## Selecting a crystal from crystals that contain oxygen by its effective electron mass

This search looks among 9 crystals that contain oxygen for one whose effective electron mass is 0.18 mₑ within 0.02 mₑ, calculating candidates one by one with PBE+D3 in GPAW. All structures had previously been relaxed with PBE, a different method from the one used for the properties. The table below gives the minimum direct gap of each candidate, taken from earlier calculations.

| candidate | minimum direct gap (eV) |
|---|---|
| AlIn3O6 (Cm) | 1.006 |
| SiO2 (Pbcn) | 5.051 |
| Ge2SnO6 (C222) | 2.387 |
| LiH2ClO (Cmcm) | 5.393 |
| BaSnP2O8 (C2/m) | 3.802 |
| CsLuS2O8 (C2/m) | 5.657 |
| SnC2O6 (C222) | 2.146 |
| SnO2 (Pbcn) | 0.779 |
| GeO2 (Pbcn) | 1.280 |

For crystals that contain oxygen, earlier results indicate that the effective electron mass is mostly larger where the minimum direct gap is larger, and the search made use of this. The search starts with BaSnP2O8, for which the effective electron mass is 0.69 mₑ. The result is above the target, so SnO2, with a smaller minimum direct gap of 0.779 eV, is calculated next and gives 0.14 mₑ. A linear estimate from the last two results places the target near a minimum direct gap of 0.999 eV, so we take AlIn3O6, the closest remaining candidate at 1.006 eV, which yields 0.18 mₑ. Since this result lies within the tolerance, the crystal is the one sought, and no further candidates were needed.